## BaTiO3 (Amm2): finding the biaxial strain in the (010) plane that gives the wanted density

To find the biaxial strain in the (010) plane at which the density of BaTiO3 (Amm2) comes to 5.964 g/cm³, give or take 0.010 g/cm³, I did a series of PBEsol runs in VASP 6.6.1. I have -1.5, -0.75, 0, +0.75 and +1.5 % to choose from when setting up runs, and nothing in between.

The first run, at -1.5 %, gives 6.248 g/cm³. The result so far is too high. Since stretching a crystal usually lowers its density, I moved to -0.75 %, which gives 6.177 g/cm³.

A straight line through the last two runs reaches the target at about +1.50 %. The nearest setting available is +1.5 %, which gives 5.964 g/cm³. This meets the target of 5.964 g/cm³ within the tolerance, and I stopped after three runs.